Question: which of the 12 crystals of space group P4/mbm reaches a density of states near the Fermi level of 0.685 states/eV per atom, within 0.020 states/eV per atom? It is answered by calculating one candidate at a time with PBEsol in VASP.

From earlier calculations, the candidates have the volumes per atom shown in the table.

| candidate | volume per atom (Å³) |
|---|---|
| Sc2Pd2Pb | 19.036 |
| Zr2InCo2 | 16.413 |
| Zr2InAu2 | 20.116 |
| MnMo2B2 | 10.356 |
| Ti2VSi2 | 14.177 |
| Ti2IrSi2 | 14.385 |
| Al2Mo3 | 15.006 |
| Mo3C2 | 10.788 |
| Nb2MnB2 | 11.025 |
| RbAsTe2 | 33.920 |
| Ti2PdSi2 | 14.483 |
| Zr3Ga2 | 19.360 |

Since earlier results for crystals of space group P4/mbm mostly pair a larger volume per atom with a higher density of states near the Fermi level, this trend directs the search. First comes Ti2PdSi2. Its density of states near the Fermi level is 0.524 states/eV per atom. Below the target: a larger volume per atom is needed, and Zr2InAu2, at 20.116 Å³, gives 0.606 states/eV per atom. The result lies below the target, so RbAsTe2, whose volume per atom is larger at 33.920 Å³, is tried. It gives 0.695 states/eV per atom. Since this result meets the target within the tolerance, this crystal is the answer.